Crystals that contain molybdenum screened for a given transverse speed of sound

Sought is a crystal among 16 crystals that contain molybdenum whose transverse speed of sound is 4.299 km/s (within 0.100 km/s). Candidates are calculated one after the other with PET-MAD-S 1.6, using UPET 0.3.1. The table below gives the known mean atomic mass of every candidate.

```
candidate  structure  mean atomic mass (u)
MoB2        P6_3/mmc                    39
HfMoP2          Imm2                    84
PtMoS4          Imma                    70
HfMoN2          Pnnm                    76
Ti3MoN2         Imm2                    45
MoTeO6          P4mm                    40
W3Mo2N5        P-6m2                    81
Ti3Mo5N8        Pmm2                    46
HfNb2MoN4       Pmm2                    65
TaW2Mo3       P4/mmm                   139
Nb2RuMo       P4/mmm                    96
TaWMoC2          R3m                    97
TiMo3         P4/mmm                    84
HfMoC2        P4/mmm                    75
Mo2SiGe3        Amm2                    73
MoO3          P6/mmm                    36
```

Previous calculations on crystals that contain molybdenum mostly show a lower transverse speed of sound for those with a higher mean atomic mass. The search was guided accordingly.

For HfMoC2, the first candidate, a transverse speed of sound of 3.471 km/s is calculated. Too low a value is found, so the search moves to a lower mean atomic mass. For Ti3Mo5N8, with 46 u, 4.724 km/s is obtained. The linear estimate from the last two results is a mean atomic mass of about 56 u. The remaining candidate nearest to that is HfNb2MoN4, at 65 u, and it gave 4.265 km/s. The search is complete at this point. The crystal sought is this one, found after three runs.